The question here is at which share of Y replaced by Lu the lattice parameter c of NaYS2 (R-3m) reaches 19.377 Å, within 0.001 Å. I answer it with calculations using LDA in GPAW. For reference, the settings that can be run are 0, 33.3, 66.7 and 100 %. Values in between cannot be computed directly.

Starting at 33.3 %, the calculation gives 19.388 Å. Too high so far. Since a single run gives no direction, a second one follows at 100 %, with 19.399 Å. This made things worse, so I switch to the other side and run at 0 %, which gives 19.377 Å. The target of 19.377 Å is now met within the tolerance, so the search ends after three runs.